We search for the strain along [100] under uniaxial stress that brings the volume per atom of LaYSc2O6 (Cm) to 13.251 Å³ ± 0.010 Å³, using PET-OMAD-S in UPET. Calculations are available only at 0, +0.75, +1.5 and +2.25 %.

The search begins at 0 %, with a result of 13.041 Å³. The search moves to +1.5 %, because the value is too low and stretching a crystal usually gives it more volume. The result there is 13.175 Å³. A straight line through the last two runs reaches the target at about +2.35 %. The nearest available setting is +2.25 %, which gives 13.246 Å³. The tolerance is met, and the search concludes.